We screened 8 crystals of space group P6_3/mmc that contain oxygen for a maximum zone-centre phonon frequency without LO shift of 680.3 cm⁻¹, within 7.0 cm⁻¹, by calculating one candidate at a time with MACE-MPA-0+D3(BJ) in MACE.

Each candidate is listed below together with its known mean atomic mass.

```
candidate  mean atomic mass (u)
ScAlO3                       24
KLiO2                        20
GaCuO2                       41
LuGaO3                       59
ScInO3                       42
GaInO3                       47
AlInO3                       38
Cs3AgO                      105
```

Among crystals of space group P6_3/mmc that contain oxygen, a higher mean atomic mass had mostly gone with a lower maximum zone-centre phonon frequency without LO shift in earlier results, and this was used to select the next candidate.

First, 745.2 cm⁻¹ was obtained for AlInO3. To lower the result, we selected GaInO3, whose mean atomic mass of 47 u was higher, and obtained 632.3 cm⁻¹. The last two results, joined by a straight line, pointed to a mean atomic mass of about 43 u. Among those left, ScInO3 was closest at 42 u, and it gave 588.2 cm⁻¹. Contrary to the guiding tendency, the result for ScInO3 moved away from the target. Factors other than the mean atomic mass evidently played a role, and the search continued. As the result was too low, GaCuO2 followed, with a lower mean atomic mass of 41 u. It gave 685.8 cm⁻¹. This crystal was therefore identified as the one sought, and the search ended after four runs.